## Screening crystals with the rutile structure for a set maximum zone-centre phonon frequency without LO shift

Among 13 crystals with the rutile structure, we are looking for one whose maximum zone-centre phonon frequency without LO shift is 276.9 cm⁻¹, to within 20.0 cm⁻¹. Each candidate is calculated in turn with PBE in VASP. Earlier calculations give us a starting point: the mean nearest-neighbour distance of each candidate, shown in the table below.

```
candidate,mean nearest-neighbour distance (Å)
MgCl2,2.50
HfO2,2.09
IrO2,1.98
BeF2,1.70
CaCl2,2.76
MgH2,1.94
GeO2,1.90
WO2,1.98
CdF2,2.26
ZnCl2,2.40
VO2,1.93
VF2,2.09
SrCl2,2.92
```

We can use what earlier results tell us about crystals with the rutile structure. In these, the ones with a larger mean nearest-neighbour distance mostly have a lower maximum zone-centre phonon frequency without LO shift, and this steers the search.

The first candidate is VO2, and its maximum zone-centre phonon frequency without LO shift comes out at 661.9 cm⁻¹. The result is above the target. We therefore move to a larger mean nearest-neighbour distance and try ZnCl2 (2.40 Å), which gives 284.6 cm⁻¹. This is the crystal that meets the target, found after two runs.